We want the density of AlGa2N3 (P3m1) to be 5.37 g/cm³, within 0.02 g/cm³. The question is which pressure gives this. Calculations with PBE in VASP 6.6.1 answer it. The runs can be done at 0, 3, 6 and 12 GPa. No other settings are possible.

The first run is at 0 GPa. It gives 5.07 g/cm³. We have a value that is too low. It is known that pressure raises the density. This points to 3 GPa as the next setting. That run gives 5.15 g/cm³. A straight line through the last two runs reaches the target at about 11.2 GPa. The nearest setting available is 12 GPa. It gives 5.38 g/cm³. This is within the tolerance, so the search ends.